Using PW91 in GPAW, we calculate the density of states near the Fermi level of 10 crystals with the bcc structure one by one until we find a value within 0.06 states/eV per atom of 0.25 states/eV per atom.

For each candidate we already have the volume per atom from previous calculations, as listed here:

| candidate | volume per atom (Å³) |
|---|---|
| W | 16.121 |
| Ru | 14.218 |
| Mo | 15.777 |
| Ni | 10.971 |
| Nb | 18.001 |
| Ta | 18.251 |
| Cd | 23.204 |
| Ag | 17.918 |
| V | 13.492 |
| Fe | 11.463 |

Among crystals with the bcc structure, a larger volume per atom has mostly gone with a lower density of states near the Fermi level in earlier results, and this guides which candidate to try next.

The calculation for W, our first candidate, returns 0.46 states/eV per atom. To bring the value down toward the target, we try a larger volume per atom. Ag, at 17.918 Å³, gives 0.29 states/eV per atom. This crystal meets the target of 0.25 states/eV per atom within the tolerance, so it is the one we were looking for, found after two runs.